At which thickness of a film with (111) faces does the band gap of CdF2 (fluorite) reach 3.109 eV, within 0.006 eV? Calculations with PBE in SIESTA 5.4.2 answer this. The choice is limited to 9.5, 12.7, 15.9 and 19 Å, since these are the only settings at which runs can be made.

At 15.9 Å, the first run yields 3.026 eV. This is too low. With only one run, the direction is not yet known, so a second run is made at 9.5 Å. It gives 3.113 eV. At 9.5 Å, the value of 3.113 eV meets the target of 3.109 eV, after two runs.